Using VASP at the SOGGA11 level, I search for the biaxial strain in the (0001) plane that brings the volume per atom of Co3Pt2 (P-3m1) to 13.02 Å³, with a tolerance of 0.03 Å³. Only the settings -1.5, -0.75, 0, +0.75 and +1.5 % could be computed, so the answer has to be chosen from among them.

I start at +0.75 % and obtain 13.40 Å³. At this point my result was too high. It is known that stretching a crystal usually gives it more volume, so the next setting I chose was 0 %, and it yielded 13.28 Å³. A straight line through the last two runs reaches the target at about -1.62 %. The nearest available setting is -1.5 %, which gives 13.01 Å³. The result agrees with 13.02 Å³ within the tolerance, which concluded the search. In total I made three runs.